Which of 17 crystals of space group P-43m that contain germanium has a volume per atom of 22.479 Å³, within 0.700 Å³? We calculate the volume per atom for one candidate at a time, with PET-OMat-S in UPET.

For all candidates the mean atomic mass is known in advance. Here it is:

| candidate | mean atomic mass (u) |
|---|---|
| Ge5Sn3 | 90 |
| TaSi3Ge4 | 69 |
| Si4Ge3Sn | 56 |
| SiGe4C3 | 44 |
| Si3Ge5 | 56 |
| SiGe4Pb3 | 118 |
| V4Co4SiGe3 | 57 |
| GePb7 | 190 |
| Si4GeC3 | 28 |
| Sc4Au4Ge3Sn | 109 |
| Si7Ge | 34 |
| Si5Ge3 | 45 |
| Si4GeSn3 | 68 |
| Si3Ge4Sn | 62 |
| Nb4GeC3 | 60 |
| Ti4Pd3PtGe4 | 83 |
| TiSi3Ge4 | 53 |

For crystals of space group P-43m that contain germanium, earlier results link the two properties: when the mean atomic mass is higher, the volume per atom is mostly larger. We choose candidates with this in mind. The search begins with Si4Ge3Sn, at a volume per atom of 23.390 Å³. This is too high. So we pick a crystal with a lower mean atomic mass: TiSi3Ge4, with 53 u. It gives 23.152 Å³. This is the crystal we are looking for, so the search ends.